Which pressure gives VMoN2 (P4/mmm) a lattice parameter c of 4.1947 Å, within 0.0020 Å? We find out by calculation with PET-OMat-S in UPET. Only the settings 0, 3, 6 and 9 GPa are open to us.

At 0 GPa, the first run yields 4.2297 Å. At this point the value is too high. A known fact helps here: pressure usually shortens the lattice parameters. It points the search toward 3 GPa. The value for 3 GPa is 4.2172 Å. A linear estimate from the last two runs points to about 8.4 GPa. The closest setting we can use is 9 GPa. The result there is 4.1936 Å. That result is close enough to the target of 4.1947 Å. The search stops here.